Finding a chosen Young's modulus in one of the crystals of space group I-42m

Candidates: 14 crystals of space group I-42m. Wanted: a Young's modulus of 232.6 GPa, tolerance 2.0 GPa. The Young's modulus is computed candidate by candidate with PET-OMat-S+D3(BJ) in UPET.

For each candidate, the mean nearest-neighbour distance is already known from earlier calculations. The values are:

| candidate | mean nearest-neighbour distance (Å) |
|---|---|
| Ga2CdSiAs4 | 2.423 |
| Al2CuAgTe4 | 2.599 |
| MgCu2GeTe4 | 2.591 |
| Zn2BeHgTe4 | 2.596 |
| Ge3SnS8 | 2.263 |
| LiGa2AgS4 | 2.333 |
| K2AlInTe4 | 2.909 |
| TlAgHg2Te4 | 2.796 |
| Ga4Sb2AsP | 2.472 |
| ScCd2CuS4 | 2.380 |
| B4Sb2AsP | 2.064 |
| GeSn3S8 | 2.351 |
| Cd4TeSeS2 | 2.604 |
| Cu2HgGeTe4 | 2.597 |

Known trend for crystals of space group I-42m: as mean nearest-neighbour distance rises, Young's modulus mostly falls. The choice of candidates follows this.

1. Candidate 1 is Ge3SnS8. The calculated Young's modulus is 44.0 GPa.
2. Too low. So the next pick has a smaller mean nearest-neighbour distance. B4Sb2AsP, with 2.064 Å, gives 233.6 GPa.

The target was 232.6 GPa. This crystal meets it. No further candidates are needed.